The aim is to identify, among 9 iodine-doped crystals that contain sulfur, a crystal whose substitution energy is 0.296 eV to within 0.050 eV. Candidates are calculated one after another with SevenNet-0 using SevenNet 0.13.0.

Values of distance to the site's neighbours from earlier calculations are available for all candidates and are shown here.

| candidate | crystal structure | defect | mean distance to neighbours (Å) |
|---|---|---|---|
| MgZn4Se4S | R3m | I-doped, cell of 30 atoms | 2.81 |
| Bi4Te3S3 | – | I-doped, sheet, cell of 20 atoms | 3.25 |
| Al4Te2SeS | – | I-doped, sheet, cell of 32 atoms | 2.94 |
| Pb2SeS | R-3m | I-doped, cell of 28 atoms | 3.34 |
| NbPbS2 | P6_3/mmc | I-doped, cell of 32 atoms | 2.76 |
| CdS | P6_3mc | I-doped, cell of 48 atoms | 2.97 |
| GeS | – | I-doped, sheet, cell of 32 atoms | 2.99 |
| Cd3TeSeS | P3m1 | I-doped, cell of 24 atoms | 3.03 |
| Zn5Se2S3 | R3m | I-doped, cell of 30 atoms | 2.75 |

The choice of candidate is guided by earlier results for iodine-doped crystals that contain sulfur: where the distance to the site's neighbours is larger, the substitution energy is mostly lower.

The search starts with I-doped Pb2SeS, which gives -0.103 eV. Since the result is below target, I-doped Bi4Te3S3 is chosen for its smaller distance to the site's neighbours of 3.25 Å. It gives -0.587 eV. For I-doped Bi4Te3S3, the value departed from the target against expectation, which indicates that the distance to the site's neighbours is not the only relevant factor. Since the result is below target, I-doped Al4Te2SeS is chosen for its smaller distance to the site's neighbours of 2.94 Å. It gives 0.315 eV. The search therefore ends with this crystal, having required three runs in total.